### Adjustment of biaxial strain in the (11-20) plane to reach a prescribed strain normal to the plane for AlB3N4 (P3m1)

The biaxial strain in the (11-20) plane at which the strain normal to the plane of AlB3N4 (P3m1) reaches -0.39 % within 0.07 % is sought. It is determined by PBE calculations with VASP. Results can be obtained at -2, -1, +1 and +2 % and at no intermediate or additional settings.

At +2 %, a value of -0.65 % is obtained. It is known that a crystal that is stretched in a plane usually gets thinner across it. With the current value too low, -1 % was therefore chosen next, and 0.38 % was obtained. The linear estimate based on the last two runs is +1.2 %. Taking the nearest available setting, +1 %, yields -0.34 %. This is within the tolerance, and the search ends.

For reference, the runs are tabulated below in the order of execution.

| strain (%) | normal strain (%) |
|---|---|
| 2 | -0.65 |
| -1 | 0.38 |
| 1 | -0.34 |